We seek the strain along [010] under uniaxial stress at which Co2RuO4 (Imma) has a density of 6.603 g/cm³, to within 0.005 g/cm³, and we use PBE in the unnamed plane-wave code to find it. We can run the calculation only at -2, -1, 0, +1 and +2 %.

The first run, at 0 %, gives 6.581 g/cm³. So far the value is too low. Given that stretching a crystal usually lowers its density, the search turns to -2 %, where the calculation yields 6.631 g/cm³. From a linear estimate through the last two points, the target lies at about -0.9 %. At -1 %, the closest available setting, the calculation gives 6.606 g/cm³. The value falls within the tolerance, which concludes the search.

The runs discussed so far are summarised in the following table, in chronological order.

```json
[
  {"strain (%)": 0, "density (g/cm³)": 6.581},
  {"strain (%)": -2, "density (g/cm³)": 6.631},
  {"strain (%)": -1, "density (g/cm³)": 6.606}
]
```